Task: among 9 crystals that contain gallium, find one with an elastic constant C12 of 116 GPa (tolerance 3 GPa). Method: SevenNet-l3i5+D3(BJ), in SevenNet 0.13.0, one candidate per run.

Formation energy of the candidates, from earlier calculations:

```
candidate  structure  formation energy (eV/atom)
Ga2InP3       P6_3mc                     −0.2919
ScGa2InO6         R3                     −2.2428
GaInSb2         P3m1                     −0.0474
CaLiGaAs2       P3m1                     −0.7952
GaInP2          P3m1                     −0.2557
Y2GaInN4       P-42m                     −0.8362
Ga4TeSe3        P3m1                     −0.4786
YGaIn4N6          P3                     −0.3716
BaGaBH2O3     P6_3/m                     −1.7376
```

Earlier results for crystals that contain gallium show that those with a higher formation energy mostly have a lower elastic constant C12. This guides the choice among the candidates. The first candidate is GaInSb2. Its elastic constant C12: 31 GPa. Too low, so a crystal with a lower formation energy is next: Y2GaInN4, with formation energy −0.8362 eV/atom. It gives 118 GPa. The target is 116 GPa, and this crystal meets it. Total: two runs.